At what share of Sr replaced by Ca does the density of Sr (fcc) come to 2.3 g/cm³, within 0.1 g/cm³? To find out, we ran SevenNet-l3i5 calculations in SevenNet at several settings. The calculations can only be carried out at 0, 37.5, 62.5, 75 and 100 %, so the answer has to come from among these settings.

The search begins at 0 %, where the value is 2.7 g/cm³. Since the extreme setting we began with gave a value that was too high, the search could only proceed in one direction. Running 62.5 % next gave 2.0 g/cm³.

A straight line through the last two runs reaches the target at about 36 %. The nearest available setting is 37.5 %, and it gives 2.3 g/cm³. The result is within the tolerance, which completes the search after three runs.